A wanted mean nearest-neighbour distance for FePS3 (C2/m) by adjusting the biaxial strain in the (001) plane

The aim is the biaxial strain in the (001) plane at which FePS3 (C2/m) has a mean nearest-neighbour distance of 2.1647 Å, to within 0.0020 Å. Calculations use optB88-vdW in SIESTA. The available settings are -2.4, -1.2, 0, +1.2 and +2.4 %. No other setting can be run.

At 0 %, the first calculation gives 2.1568 Å.
It is known that stretching a crystal usually moves its atoms apart. Because the current value is too low, the next run used +2.4 % and obtained 2.1735 Å.
A straight line through the last two runs reaches the target at about +1.1 %. The nearest available setting, +1.2 %, gives 2.1649 Å.
Since the result is within the tolerance, the search ends.